# Search among crystals that contain tin for a crystal with a given bulk modulus

Candidates from 15 crystals that contain tin are calculated one by one with MACE-MPA-0 in MACE until one has a bulk modulus of 53 GPa within 4 GPa. From earlier calculations, the candidates have the following volumes per atom.

| candidate | volume per atom (Å³) |
|---|---|
| GeSnSeS (P4/mmm) | 24.0 |
| Zr2AuRhSn2 (R3m) | 22.3 |
| ZnAg2SnS4 (I-42m) | 23.6 |
| Na2MnSnTe4 (Cm) | 30.3 |
| NaSn2BiO6 (R3) | 13.4 |
| LaNbSn2O6 (C2/m) | 16.1 |
| In7Au4Sn (P-43m) | 25.1 |
| Ti4GaSn (P-6m2) | 17.3 |
| La3Sn (Cu3Au type) | 32.1 |
| CaSc2SnO6 (R3) | 12.9 |
| MgSnAsP (R3m) | 27.0 |
| La8SnPb5 (I-4) | 34.4 |
| Mg4SiSnO8 (C2/m) | 11.0 |
| Mn3Cu3Sn2 (Amm2) | 14.9 |
| Hf3Sn3N8 (Imm2) | 13.3 |

Since earlier results for crystals that contain tin show that a larger volume per atom mostly goes with a lower bulk modulus, the choice follows this trend.

For the first candidate, GeSnSeS, the bulk modulus is 59 GPa.

This is too high, so a crystal with a larger volume per atom follows: In7Au4Sn (25.1 Å³), which gives 54 GPa.

The search therefore ends here, with this crystal as the one sought.